Among 11 crystals of three elements, we look for one with a minimum direct gap of 3.19 eV ± 0.20 eV. Candidates are calculated one by one with DD-r2SCANH in the unnamed plane-wave code. Before these calculations, the structures were relaxed with r2SCAN.

The table lists the known mean atomic mass of every candidate.

| candidate | mean atomic mass (u) |
|---|---|
| Al2In3N5 (R3m) | 46.8 |
| CaTiN2 (P3m1) | 29.0 |
| MgSiO3 (Cmcm) | 20.1 |
| Hf3SiO8 (Immm) | 57.6 |
| Zn4BeSe5 (I-4) | 66.5 |
| LaVO4 (I4_1/amd) | 42.3 |
| Al2Ga3As5 (R3m) | 63.8 |
| Al2In3Sb5 (R3m) | 100.7 |
| ScVO4 (I4_1/amd) | 26.6 |
| MgZrN2 (P3m1) | 35.9 |
| BiVO4 (I4_1/amd) | 54.0 |

Earlier results for crystals of three elements show that those with a higher mean atomic mass mostly have a smaller minimum direct gap. This guides the choice. The first candidate is Hf3SiO8, with a minimum direct gap of 5.40 eV. The result lies above the target. A crystal with a higher mean atomic mass comes next, Zn4BeSe5 (66.5 u), and gives 3.33 eV. With this result, the crystal fits the target of 3.19 eV, and no further candidates are needed. The search took two runs.